Problem: find the share of Se replaced by S at which the film height of ScSbTe2Se (single layer) reaches 6.796 Å within 0.008 Å. The film height is calculated with PBEsol in VASP 6.6.1. Only the settings 0, 33.3, 66.7 and 100 % can be computed.

The search begins at 100 %, where the value obtained is 6.686 Å. An extreme setting was used first and gave a value below the target. The search is thus confined to the settings on the opposite side, of which 66.7 % is taken next. It yields 6.738 Å.

A straight line through the two most recent runs puts the target at roughly 30 %. The next run uses 33.3 %, the closest possible setting, and yields 6.791 Å. The deviation from 6.796 Å is within the tolerance. The search is complete after three runs.